Finding the biaxial strain in the (001) plane that gives AlCo (CsCl type) the wanted mean nearest-neighbour distance

For AlCo (CsCl type), the task is to tune the biaxial strain in the (001) plane until the mean nearest-neighbour distance is 2.461 Å to within 0.002 Å. The calculations were done with PET-OMat-S in UPET. We can only run at -2, -1, 0, +1 and +2 %, which means the closest match among those is the best we can report.

The first setting tried is 0 %, which gives 2.469 Å. The value so far is too high. Since stretching a crystal usually moves its atoms apart, the next setting to try is −1 %, which gave 2.462 Å. This one is inside the tolerance, which ends the search.